## Choice of biaxial strain in the (0001) plane for a target maximum atomic spin moment of Co3GeSnS2 (R-3m)

Runs with PBEsol in VASP 6.6.1 determine at which biaxial strain in the (0001) plane the maximum atomic spin moment of Co3GeSnS2 (R-3m) comes to 0.110 μB, within 0.009 μB. The available settings are limited to -1.5, -1, -0.5 and 0 %.

The run at 0 % comes first and gives 0.171 μB.

With the value of the first run too high at the extreme setting, the search can proceed in one direction only. It continues with -1 %, giving 0.001 μB.

A straight line through the two latest results meets the target near -0.36 %, so -0.5 % is run next. It gives 0.107 μB.

This is within tolerance of the target, 0.110 μB, and the search ends after three runs.

The table lists every run above in the order carried out.

```
strain (%)  max. spin moment of an atom (μB)
0                                      0.171
-1                                     0.001
-0.5                                   0.107
```